Finding the biaxial strain in the (100) plane at which SiO2 (Imma) reaches a target mean nearest-neighbour distance

At which biaxial strain in the (100) plane does the mean nearest-neighbour distance of SiO2 (Imma) come to 1.608 Å, within 0.001 Å? This is determined with r2SCAN in the unnamed plane-wave code. Calculations are available only at -0.8, 0, +0.8 and +1.6 %.

The calculation at +1.6 % comes first and gives 1.613 Å. Because stretching a crystal usually moves its atoms apart, a value that is too high calls for +0.8 %. This gives 1.608 Å. The target of 1.608 Å is thus met within tolerance, after two runs.